Here we want to know what pressure brings the density of Cu5W (P6_322) to 11.789 g/cm³, within a tolerance of 0.030 g/cm³. Each step is a calculation with r2SCAN using GPAW. In this tutorial, the only settings we can run are 0, 3, 6, 9 and 12 GPa.

At 6 GPa, the first run comes out at 11.496 g/cm³. So far the value is too low. Since pressure raises the density, the next setting should lie on the side this points to, so we try 9 GPa. It gives 11.652 g/cm³. From the last two runs, a linear estimate puts the target at roughly 11.6 GPa. We take 12 GPa, the nearest available setting, and obtain 11.801 g/cm³. This result is close enough to the target of 11.789 g/cm³, and the search stops here after three runs.